On the biaxial strain in the (0001) plane at which HfTi4Se10 (P-3m1) attains a set mean nearest-neighbour distance

For HfTi4Se10 (P-3m1), the biaxial strain in the (0001) plane is varied until the mean nearest-neighbour distance equals 2.567 Å within 0.001 Å. All runs use PBE+D3(BJ) in VASP. The available settings are limited to -3.6, -2.4, -1.2 and 0 %.

At -3.6 %, the first result is 2.545 Å. So far the result is too low. It is known that stretching a crystal usually moves its atoms apart. The next setting was therefore -2.4 %, which gave 2.552 Å.

A linear estimate from the last two runs puts the target near +0.2 %. The closest setting available is 0 %, which gives 2.568 Å. The search is complete after three runs: at 0 %, the result is 2.568 Å.